**Setting the volume per atom of LuYO3 (R3c) by strain along [11-20] under uniaxial stress**

The volume per atom of LuYO3 (R3c) depends on the strain along [11-20] under uniaxial stress. Target: 13.82 Å³, tolerance 0.01 Å³. Each run is a PBEsol calculation in the unnamed plane-wave code. We can run at -1.5, -0.75, 0, +0.75 and +1.5 % and at no other setting.

At +0.75 %, the first calculation gives 13.85 Å³. The value so far is too high. Since stretching a crystal usually gives it more volume, the next setting is 0 %. It gives 13.82 Å³. That meets the target of 13.82 Å³ within the tolerance. No further runs are needed.